### Matching a target Young's modulus within crystals that contain zinc

This search covered 12 crystals that contain zinc and sought a Young's modulus of 163 GPa, within 5 GPa. Each candidate was calculated individually with PET-OMAD-S+D3(BJ) using UPET 0.3.1. The mean nearest-neighbour distance of each candidate, known from earlier calculations, is listed below.

```
candidate           mean nearest-neighbour distance (Å)
Zn3Bi2S2Cl8 (C2/m)                                 2.53
Zn2NCl (P3m1)                                      2.02
Zn4CdTe2Se3 (R3m)                                  2.48
Zn6TeSe3S2 (C2)                                    2.35
ZnCd3Se4 (Cm)                                      2.51
Zn3Te2Se (Imm2)                                    2.48
Zn2SiSnN4 (Pc)                                     1.85
Zn5Te3Se2 (I-4m2)                                  2.50
Zn2Cd2TeS3 (P3m1)                                  2.41
ZnCd2Se3 (Imm2)                                    2.48
MgZnHgS3 (P3m1)                                    2.37
MgZnW2O8 (P2)                                      1.87
```

Previous results on crystals that contain zinc showed the mean nearest-neighbour distance and the Young's modulus mostly moving in opposite directions, those with a larger mean nearest-neighbour distance having a lower Young's modulus. This guided the search.

The calculation for ZnCd2Se3, the first candidate, yielded 48 GPa. The value lay below the target, and the search moved to a smaller mean nearest-neighbour distance. The candidate MgZnW2O8, with a mean nearest-neighbour distance of 1.87 Å, gave 164 GPa. The result met the target of 163 GPa within the tolerance, and this crystal was taken as the one sought.